The task in this exercise is to find the biaxial strain in the (001) plane that brings the density of Ta2NbSi6 (C222) to 7.929 g/cm³, to within 0.010 g/cm³, using PET-OMAD-S as implemented in UPET 0.3.1. Calculations are available only at the following settings: 0, +0.8, +1.6 and +2.4 %.

The first run, at 0 %, gives 8.020 g/cm³. Recall that stretching a crystal usually lowers its density. The value so far being too high, the next run takes +0.8 %, and the result is 7.926 g/cm³.

Here the result meets the target within the tolerance, and the search is complete after two runs. By interpolation, the setting for exactly 7.929 g/cm³ is about +0.774 %.